I want to find, among 13 crystals that contain aluminium, one with a formation energy of −2.884 eV/atom, within 0.100 eV/atom. I compute the candidates one after another with PBEsol in Quantum ESPRESSO. For each candidate the volume per atom is available from earlier calculations and is listed here.

```
candidate,volume per atom (Å³)
AlSbPN (P3m1),18.93
Al3Ru (P-6m2),15.08
AlGaIn2As4 (P-42m),25.33
Al2GaIn2N5 (Imm2),12.44
Al5SbAs4 (R3m),24.08
Al4RhIr3 (Im-3m),13.31
BaSr2Al3Si3H3 (R3),19.05
Y2ScAlN4 (C2/m),12.06
NbAl2Ru3 (P4/mmm),14.01
ScAl2Ga3N6 (P-4m2),11.52
NbAlO4 (P2_12_12),10.17
YAl2InO6 (P-3m1),11.28
Al3CoIr2 (P-3m1),12.76
```

Among crystals that contain aluminium, a larger volume per atom has mostly gone with a higher formation energy in earlier results. I let this guide my choice.

My first calculation is for ScAl2Ga3N6. It gives −1.043 eV/atom.

Too high. The next candidate has a smaller volume per atom: NbAlO4 (10.17 Å³). The result is −2.836 eV/atom.

This crystal is the one I was looking for, so the search ends here.